Selecting from crystals of space group Cm by formation energy

Search over 12 crystals of space group Cm for a formation energy of -0.2040 eV/atom, within 0.0500 eV/atom. One PBEsol calculation per candidate, run in the unnamed code. The table lists the volume per atom of each candidate, taken from earlier calculations.

```
candidate      volume per atom (Å³)
ZnHgPb2S4                    25.131
Sn4Se5S3                     25.204
Al2GaAsP2                    21.121
Ni5Pd2IrSi8                  12.851
CaInAgSe3                    29.571
Hg2SeS                       27.063
V2Mo2Si7Ge                   13.113
B2AsP                        12.504
Sn2Pb4Te3Se3                 30.181
Al5In2Sb6As                  29.546
Zr2Ti3MoN6                   10.248
ZrHfTa4Nb6N12                10.609
```

The choice of candidates follows a trend seen earlier for crystals of space group Cm. Those with a larger volume per atom mostly have a higher formation energy. Starting with Al5In2Sb6As: -0.1303 eV/atom. Too high, so a crystal with a smaller volume per atom is next: Hg2SeS (volume per atom 27.063 Å³). It gives -0.1953 eV/atom. This crystal meets the target within the tolerance. The search stops here.